This search asks at which biaxial strain in the (0001) plane the band gap of GePbB2O6 (R-3) reaches 5.163 eV, within 0.010 eV. HSE06@PBE calculations in GPAW answer it. The calculations start from structures already relaxed with PBE. Runs exist only at the following settings: -1.5, -1, -0.5 and 0 %.

At 0 %, the first calculation yields 5.034 eV. The search opens at the extreme setting, and the result falls short of the target. Settings on one side are all that is left, and the next run, at -1 %, yields 5.137 eV.

We keep the direction and extend the step to -1.5 %, which returns 5.192 eV. Between -1.5 % and -1 % the result passes the target of 5.163 eV, but both values stay outside the tolerance and no further setting is available. The best result is 5.137 eV, at -1 %. A straight line through the two results reaches the target at about -1.24 %.